Using VASP 6.6.1 with LAK, the net spin moment per atom is calculated for one candidate at a time, to find which of 16 crystals that contain iron has a value of 1.957 μB, within 0.070 μB. The mean nearest-neighbour distance of each candidate is already known from earlier calculations and is listed in the table below.

```
candidate         structure  mean nearest-neighbour distance (Å)
FeNi3            Cu3Au type                               2.5317
Sr2YFeO6              Fm-3m                               2.0981
LaFeO3     cubic perovskite                               2.1416
FeNi2Pt                C2/m                               2.5658
Fe2PtSn               F-43m                               2.7294
Fe2NiSn               F-43m                               2.6427
Sr2FeSnO6             Fm-3m                               2.1268
FeNi              CsCl type                               2.5062
FeCo3            Cu3Au type                               2.5539
Sr2ZrFeO6             Fm-3m                               2.0974
Fe3Ni2Pt             P4/mmm                               2.5728
Sr2LuFeO6             Fm-3m                               2.0915
Fe2RuSn               F-43m                               2.6999
Sr2HfFeO6             Fm-3m                               2.0941
FeO               rock salt                               2.1529
Fe3Pd2Pt             P4/mmm                               2.7213
```

For crystals that contain iron, previous calculations suggest that a larger mean nearest-neighbour distance usually goes together with a larger net spin moment per atom. The search made use of this trend.

Starting with LaFeO3, the net spin moment per atom comes out as 0.971 μB. Since the result is below the target, a crystal with a larger mean nearest-neighbour distance is chosen next. This is FeNi, whose mean nearest-neighbour distance is 2.5062 Å, and it gives 1.927 μB. This is within the tolerance of the target, so this crystal is the one that was looked for.